This entry records the search for the strain along [0001] under uniaxial stress at which the volume per atom of B2SbP (R3m) reaches 14.970 Å³, within 0.020 Å³. Each run is a MACE-MPA-0 calculation performed in MACE. Calculations are available only at the following settings: -3, -1.5, 0, +1.5 and +3 %.

A first calculation at 0 % returns 15.125 Å³. So far the result is too high. It is known that stretching a crystal usually gives it more volume. The search therefore moves to -1.5 %, which yields 15.044 Å³. A linear estimate based on the last two results places the target near -2.9 %. The closest setting that can be used is -3 %, and it yields 14.963 Å³. The deviation from the target is within the tolerance, and the search stops here.